Which of 10 crystals of space group C2/m has a band gap of 3.650 eV, within 0.100 eV? The band gap is calculated for one candidate at a time with rVV10 in Quantum ESPRESSO. The crystal structures had been relaxed with r2SCAN before these calculations.

The mean atomic mass of each candidate is already known:

```
candidate  mean atomic mass (u)
MoPb2O5                      74
WPb2O5                       85
YNbO4                        41
TiTa3C2                     102
Pb4Te3S                     155
HfTa3C2                     124
HfTaC2                       96
RbAuI3                      133
NbGaO4                       38
TaNbC2                       74
```

In earlier results on crystals of space group C2/m, the band gap was mostly smaller for those with a higher mean atomic mass. This trend guides the choice. The search starts with TiTa3C2, which yields 0.000 eV. The result lies below the target. A crystal with a lower mean atomic mass comes next, NbGaO4 (38 u), and gives 3.621 eV. That matches the target of 3.650 eV, and the search among the crystals stops here.